Looking through crystals of space group Fm-3m for a crystal with a given density

The task is to find, among 12 crystals of space group Fm-3m, a crystal with a density of 8.30 g/cm³, within 0.20 g/cm³. Each candidate is calculated in turn with PET-OMat-S in UPET. The candidates and their mean atomic mass, which is known in advance, are as follows.

| candidate | mean atomic mass (u) |
|---|---|
| Ba2TaAlO6 | 58 |
| Ca2ZrFeO6 | 32 |
| Ti2Ga6C | 58 |
| Na2SnCl6 | 42 |
| La2VMnO6 | 48 |
| Mn3Ge | 59 |
| AsF3 | 33 |
| Ba2ZnMoO6 | 53 |
| MnNi6O8 | 36 |
| Na3As | 36 |
| Sr2FeSO6 | 36 |
| Ba2TaBiO6 | 76 |

Earlier results for crystals of space group Fm-3m show that those with a higher mean atomic mass mostly have a higher density. We use this to guide the choice.

1. First up is MnNi6O8. Its density is 5.94 g/cm³.
2. With the result below the target, the next choice is Ba2ZnMoO6, which has a higher mean atomic mass of 53 u. Its result is 6.38 g/cm³.
3. Too low. We move to Mn3Ge, whose mean atomic mass is higher at 59 u, and get 8.36 g/cm³.

That matches the target of 8.30 g/cm³, so this is the crystal we were looking for, found after three runs.